Screening crystals that contain vanadium for a target net spin moment per atom

The target is a net spin moment per atom of 0.33 μB, within 0.02 μB, among 9 crystals that contain vanadium. We evaluate the candidates singly with RPBE in SIESTA. The crystal structures stem from an earlier PBE relaxation.

The table below lists the density of states near the Fermi level of every candidate from earlier calculations.

| candidate | structure | DOS within 0.2 eV of the Fermi level (states/eV per atom) |
|---|---|---|
| VFeNi3Pt3 | P-4m2 | 0.826 |
| VCo2Si | Heusler | 0.802 |
| VCo3N | Pm-3m | 1.009 |
| VPtSi | half-Heusler | 0.799 |
| VMoN2 | P4/mmm | 0.822 |
| BaSrV2S6 | P-6m2 | 0.669 |
| VO2 | I4_1/amd | 0.660 |
| Nb3V2N5 | C2/m | 0.607 |
| VCrO3 | R-3 | 0.525 |

Earlier work on crystals that contain vanadium shows the net spin moment per atom mostly rising together with the density of states near the Fermi level, so candidates with a higher density of states near the Fermi level are expected to have a larger net spin moment per atom.

The first candidate is VCo3N, and its net spin moment per atom comes out as 0.97 μB.

Since the value lies above the target, we choose a lower density of states near the Fermi level and calculate VO2 (0.660 states/eV per atom), which gives 0.33 μB.

With this result the search finds its crystal and stops after two runs.